Which of 10 films with (110) faces that contain bismuth has an electron affinity of 3.971 eV, within 0.050 eV? The electron affinity is calculated with PBEsol in the unnamed plane-wave code, one candidate at a time. From earlier calculations we know the mean nearest-neighbour distance of each candidate. These values are collected below.

```
candidate,crystal structure,film,mean nearest-neighbour distance (Å)
CdSiBi2(110),I-42d,11.5 Å,2.712
Bi2SeO6(110),Ccce,10.7 Å,1.900
LaBiTe2O(110),P4/nmm,8.5 Å,2.630
BaSrBiCl(110),P4/mmm,13.2 Å,3.219
TlBi(110),zinc blende,4.8 Å,2.939
LaNiBi(110),half-Heusler,9.4 Å,2.636
Cd2Ge2BiAs3(110),–,"8 Å, Bi at the surface",2.503
Ba2FeBiO6(110),Fm-3m,11.7 Å,2.052
GaBi(110),zinc blende,9.0 Å,2.732
NbBiO4(110),Cmc2_1,7.6 Å,1.970
```

Earlier results for films with (110) faces that contain bismuth show that those with a larger mean nearest-neighbour distance mostly have a smaller electron affinity. This guides the choice.

The search starts with Cd2Ge2BiAs3(110), which gives 4.089 eV. The result is above the target. We therefore turn to a crystal with a larger mean nearest-neighbour distance, namely LaBiTe2O(110) (2.630 Å), and obtain 4.098 eV. With LaBiTe2O(110), the value moved away from the target instead of towards it. This shows that the mean nearest-neighbour distance does not settle the matter alone, and the search continues. To bring the value down, we pick a crystal whose mean nearest-neighbour distance is larger: GaBi(110), at 2.732 Å. The result is 3.997 eV. No further crystals need to be checked, since this one is within the tolerance of the target.